The search concerns 11 crystals of three elements, and the goal is a minimum direct gap of 3.1 eV, within 0.2 eV. With HSE06@PBE in GPAW 26.7.0, the candidates are calculated one at a time. Geometries were taken from an earlier relaxation with PBEsol.

The table below lists the mean atomic mass of each candidate, which is already known.

| candidate | structure | mean atomic mass (u) |
|---|---|---|
| HfSn3O6 | P4/mmm | 63.06 |
| RbTlBr4 | P2_1/c | 101.58 |
| Ca2Nb2O7 | Cmc2_1 | 34.36 |
| MgZn4O5 | I-4 | 36.58 |
| ZnSnO2 | P2_1/m | 54.02 |
| PbICl | half-Heusler | 123.18 |
| Al2Ga3Sb5 | Imm2 | 87.19 |
| Ga3InN4 | P-4m2 | 47.50 |
| AlGa7Sb8 | P-4m2 | 93.07 |
| Si2SnO6 | C222 | 30.10 |
| Zn4SeS3 | P-43m | 54.58 |

Within crystals of three elements, earlier results show the minimum direct gap mostly falling as the mean atomic mass rises, so that a higher mean atomic mass points to a smaller minimum direct gap. This guides the selection.

The search starts with Ca2Nb2O7. Its minimum direct gap is 5.1 eV.

Above the target as it is, this result calls for a crystal with a higher mean atomic mass. The choice falls on Al2Ga3Sb5, with 87.19 u, which gives 1.2 eV.

According to a straight line through the two most recent results, the target corresponds to a mean atomic mass of about 61.45 u. Of the crystals not yet calculated, HfSn3O6, with 63.06 u, lies nearest, and it gives 2.8 eV.

The linear estimate from the last two results is a mean atomic mass of about 58.54 u. Closest to this among those left is Zn4SeS3 at 54.58 u, giving 3.0 eV.

With this result inside the tolerance, the search among the crystals stops here.